**Selecting among crystals that contain aluminium by band gap**

For 12 crystals that contain aluminium, the band gap is calculated with LDA in SIESTA 5.4.2, candidate by candidate, until one reaches 2.74 eV within 0.10 eV. These calculations start from structures relaxed with another method, rev-vdW-DF2. For all candidates, the mean atomic mass is known beforehand:

| candidate | mean atomic mass (u) |
|---|---|
| AlB3AsN3 (Imm2) | 22 |
| AlBSb2 (C2/m) | 70 |
| AlBN2 (P-6m2) | 16 |
| AlBN2 (C2/m) | 16 |
| AlB2P3 (Cmcm) | 24 |
| AlB2N3 (C2/m) | 15 |
| AlB3As2N2 (Pmm2) | 30 |
| AlBP2 (C2/m) | 25 |
| Al3B5N8 (Pmm2) | 15 |
| AlB3SbN3 (Imm2) | 28 |
| AlGaB2Sb4 (Pmm2) | 76 |
| AlBAs2 (C2/m) | 47 |

The choice of candidate follows a trend from earlier results for crystals that contain aluminium: where the mean atomic mass is higher, the band gap is mostly smaller.

First calculated is AlB3As2N2. Its band gap comes out as 0.36 eV.

The result lies below the target. Next is AlB2N3, whose mean atomic mass of 15 u is lower, and the calculation gives 2.78 eV.

The result is close enough to the target, and the search stops at this crystal.